A target density among crystals that contain platinum

Let's search 8 crystals that contain platinum for one whose density comes to 8.327 g/cm³, within 0.300 g/cm³, calculating one candidate at a time with PBE in VASP. Here is the mean atomic mass of each candidate, which is already known:

<table>
<tr><th>candidate</th><th>structure</th><th>mean atomic mass (u)</th></tr>
<tr><td>PtSi4</td><td>P4/nbm</td><td>61.5</td></tr>
<tr><td>CoCuPt</td><td>P6_3/mmc</td><td>105.9</td></tr>
<tr><td>Pt2P</td><td>P4/nmm</td><td>140.4</td></tr>
<tr><td>Fe2NiPt</td><td>C2/m</td><td>91.4</td></tr>
<tr><td>Ni2PtRuSi4</td><td>Pm</td><td>65.7</td></tr>
<tr><td>Cd3Pt3SnSb</td><td>Pm</td><td>145.4</td></tr>
<tr><td>ZnNi2Pt3</td><td>C2/m</td><td>128.0</td></tr>
<tr><td>Zr2PdPtSiGe</td><td>Pmm2</td><td>97.4</td></tr>
</table>

Going by earlier results for crystals that contain platinum, those whose mean atomic mass is higher mostly have a density that is higher. That steers the next pick.

The first candidate is Fe2NiPt, and it gives 11.895 g/cm³.

The result exceeds the target, and the search turns to a lower mean atomic mass. The choice is PtSi4, at 61.5 u, which yields 6.690 g/cm³.

Taking a straight line through the last two results, the target lands at a mean atomic mass near 70.9 u, so we try Ni2PtRuSi4, at 65.7 u, and get 8.125 g/cm³.

So the search is over, since this crystal is the one being looked for.